Finding the biaxial strain in the (0001) plane at which the density of ZnCdO2 (P3m1) is 5.900 g/cm³, within 0.007 g/cm³, took several PBE calculations in VASP, which I describe below. I should add that I can only run the calculations at 0, +0.75, +1.5 and +2.25 % and at nothing in between.

The first run, at 0 %, gave 5.952 g/cm³.

Since the value was too high and stretching a crystal usually lowers its density, the sensible next step was +1.5 %. It gave 5.860 g/cm³.

Drawing a straight line through the last two results puts the target at roughly +0.85 %. The closest setting I could use was +0.75 %, and there the result was 5.904 g/cm³.

Since this lies within the tolerance, the search was complete after three runs.